**Screening crystals of space group P4/mmm for a specified effective electron mass**

Among 8 crystals of space group P4/mmm, one is sought whose effective electron mass lies within 0.007 mₑ of 0.317 mₑ. Each candidate is calculated in turn with PBE in VASP. The table below lists the band gap of each candidate, taken from earlier calculations.

```
candidate	band gap (eV)
BaCaZr2O6	3.2
BaCaHf2O6	3.6
K2ClF	5.0
Rb6IClO2	0.5
Ba2SrZr3O9	3.2
CsTi2InO6	1.0
LaHf2AgO6	1.6
BaCaTi2O6	1.8
```

For crystals of space group P4/mmm, previous results show that the effective electron mass is mostly larger where the band gap is larger. The next candidate is chosen with this in mind.

The calculation of LaHf2AgO6, as first candidate, yields 0.430 mₑ. Too high. Moving to a smaller band gap, the search takes Rb6IClO2, whose band gap is 0.5 eV, and obtains 0.315 mₑ. This crystal is therefore the one sought, and no further candidates are examined.